For Al2WMo (C2/m), find the biaxial strain in the (001) plane that gives an in-plane stress of 5.561 GPa, to within 0.700 GPa. You compute each setting with PBEsol in VASP. You can run the calculation only at -2, -1, +1 and +2 %.

The search begins at -2 %, which gives -8.602 GPa. The current value is too low. From physics we know that more stretching needs more tensile stress, so +1 % is the sensible next choice. It yields 3.732 GPa.

The last step went the right way but not far enough, so the next run goes further, to +2 %. It gives 7.095 GPa. None of the available settings works. The results for +1 % and +2 % enclose the target of 5.561 GPa, and both lie outside the tolerance. Of the two, +2 % comes closest with 7.095 GPa. A linear estimate places the target at about +1.5 %.